Question: which pressure gives InBSb2 (P3m1) a lattice parameter a of 3.95 Å, within 0.01 Å? It is answered by runs with PBEsol in Quantum ESPRESSO 7.5. Only the following settings are available: 0, 1.5, 3 and 4.5 GPa.

A first calculation at 0 GPa yields 4.04 Å. So far the result is too high, and pressure usually shortens the lattice parameters. This points to 3 GPa as the next setting. It gives 3.95 Å. This is within the tolerance, so the search ends here.